Finding the biaxial strain in the (111) plane that gives MgO (rock salt) a desired mean nearest-neighbour distance

We want to find the biaxial strain in the (111) plane at which MgO (rock salt) has a mean nearest-neighbour distance of 2.14 Å, to within 0.01 Å, using r2SCAN calculations in the unnamed plane-wave code. Calculations are available only at the following settings: -1.5, 0, +1.5 and +3 %.

A first calculation at 0 % yields 2.10 Å. With the result too low, we can rely on a simple physical fact: stretching a crystal usually moves its atoms apart. The setting that this suggests next is +3 %, and it gives 2.14 Å. That is close enough to the target of 2.14 Å, and the search stops.